## Dependence of the mean nearest-neighbour distance of Ba2TiSnO6 (P4/mmm) on pressure

This entry determines the pressure at which the mean nearest-neighbour distance of Ba2TiSnO6 (P4/mmm) reaches 2.1306 Å, within 0.0030 Å, using PBEsol calculations in VASP. Of all possible settings, only 0, 4, 8 and 16 GPa are covered by calculations.

Starting at 0 GPa yields 2.1634 Å.

At this point the value is too high. From physics, pressure usually brings the atoms closer together, so 4 GPa comes next, with a result of 2.1472 Å.

On a straight line through the previous two results the target falls at about 8.1 GPa. Running at 8 GPa, the nearest setting, gives 2.1325 Å.

The search is complete after three runs, since the result lies within the tolerance.